Selecting among crystals of space group P-4m2 that contain sulfur by band gap

Among 11 crystals of space group P-4m2 that contain sulfur, we seek one with a band gap of 2.86 eV, allowing a deviation of 0.10 eV. Each candidate is calculated separately with HSE06, using VASP. Structural relaxation was done in a separate, earlier step with PBEsol, and the values here were computed on the resulting structures. The following table lists the candidates together with their mean atomic masses, which were available beforehand.

```
candidate  mean atomic mass (u)
HfWS4                     81.76
ZnBeS2                    34.63
MgZnS2                    38.45
Cd4TeSeS2                 90.04
Zn2SeS                    60.45
MgMn3S4                   39.67
Pb2SeS                   131.36
Zn2TeS                    72.60
Cd2SO                     68.22
ZnHgS2                    82.52
ZrHfS4                    66.33
```

The choice of candidates followed a trend seen in earlier results for crystals of space group P-4m2 that contain sulfur, where a higher mean atomic mass mostly comes with a smaller band gap.

1. Calculating MgZnS2 first yields a band gap of 3.87 eV.
2. Since the value lies above the target, the search moves to a higher mean atomic mass and takes Zn2SeS (60.45 u), which yields 2.83 eV.

This crystal is therefore the one the search was looking for, found after two runs.